There are 15 crystals that contain potassium to choose from. We want one with a band gap of 7.441 eV, give or take 0.200 eV. We calculate one candidate at a time with WC in SIESTA.

Below is the formation energy of each candidate. These numbers are from earlier calculations.

```
candidate,formation energy (eV/atom)
K2TaBiO6 (Fm-3m),-1.960
K3SbBr6 (Fm-3m),-1.536
K2Li2TeS (Imma),-1.229
KLaO2 (R-3m),-2.810
CsKHfF6 (P3m1),-3.693
K3BrCl2 (Immm),-2.073
KNaCl2 (P4/mmm),-2.127
K2TaNbO6 (P4/mmm),-2.788
K4NaCl5 (R-3m),-2.116
KBiO2 (R-3m),-1.421
KNi2Se2 (I4/mmm),-0.500
K4CdBi2 (R-3m),-0.381
KBaI3 (Pnma),-1.976
K2MgZnF6 (Fm-3m),-3.070
RbKBi2F8 (P2/m),-2.772
```

Among crystals that contain potassium, a higher formation energy mostly goes with a smaller band gap. This is known from earlier results. It guided my choice.

The search begins with K3SbBr6. Its band gap is 2.805 eV.

Since the result is too low, we look for a lower formation energy. CsKHfF6 has −3.693 eV/atom. Its result is 7.447 eV.

This result is within the tolerance, so the search is over. This is the crystal we wanted.